We searched among 11 crystals that contain silicon for one with an elastic constant C13 of 139.8 GPa, within 3.0 GPa, calculating the elastic constant C13 of one candidate at a time with PBEsol in the unnamed code. The volume per atom of each candidate was already known from earlier calculations and is listed below.

| candidate | structure | volume per atom (Å³) |
|---|---|---|
| Si4GeC | P3m1 | 16.9 |
| AlAgSiTe4 | I-4 | 29.5 |
| ZnCu2SiSe4 | I-4 | 20.7 |
| HfZn4SiO8 | I-4 | 12.4 |
| SnSiO4 | I4_1md | 10.0 |
| ThCu2Si2 | P4/nmm | 16.2 |
| HfSiS4 | I4_1/amd | 20.5 |
| Ta2Si3Ge | P4mm | 14.8 |
| Si4SnC5 | I-4 | 11.3 |
| PdSiGe | I-4m2 | 16.8 |
| CuAgSi | P6_3/mmc | 14.3 |

Among crystals that contain silicon, earlier results showed that the elastic constant C13 was mostly lower where the volume per atom was larger. The search followed this trend.

Starting with SnSiO4, we found an elastic constant C13 of 156.7 GPa.

The last value exceeded the target, so HfZn4SiO8, with its larger volume per atom of 12.4 Å³, was calculated next, giving 108.9 GPa.

Treating the last two results as lying on a straight line suggested a volume per atom of about 10.8 Å³, so Si4SnC5, with 11.3 Å³, was calculated next, yielding 129.8 GPa.

The search was closed after three runs. Based on what had been computed and on the rule that steered the choice of candidates, a volume per atom between 10.0 Å³ and 11.3 Å³ was expected for the wanted crystal. No untried candidate fell between those bounds. The result nearest to the goal was 129.8 GPa, obtained for Si4SnC5.